Question: which of these 11 crystals that contain aluminium reaches an effective electron mass of 0.50 mₑ, within 0.05 mₑ? I answer it by calculating candidates one by one with PW91 in SIESTA. The geometries come from a prior relaxation with PBEsol.

Earlier calculations give the minimum direct gap of each candidate, as listed below.

| candidate | structure | minimum direct gap (eV) |
|---|---|---|
| AlGa5As6 | P3m1 | 0.709 |
| AlGaB2N4 | Amm2 | 3.280 |
| AlB2PN2 | P3m1 | 1.419 |
| Sc2AlGaN4 | R3m | 1.462 |
| Y2Sc2Al3N7 | Cm | 1.456 |
| YScAlN3 | I4mm | 0.480 |
| Al5GaP6 | P3m1 | 2.015 |
| Sc2AlGaO6 | R3 | 4.520 |
| TaNbAl2O8 | Cm | 3.826 |
| AlB2PN2 | Cm | 1.609 |
| Al5GaSb6 | P3m1 | 0.637 |

In earlier results for crystals that contain aluminium, the effective electron mass is mostly larger when the minimum direct gap is larger. This tells me which candidate to try. The first candidate is AlB2PN2 (Cm). Its effective electron mass is 0.71 mₑ. The value is too high, so the next candidate is AlB2PN2 (P3m1), with a smaller minimum direct gap of 1.419 eV. It yields 0.53 mₑ. With 0.53 mₑ, AlB2PN2 (P3m1) is close enough to 0.50 mₑ. The search took two runs.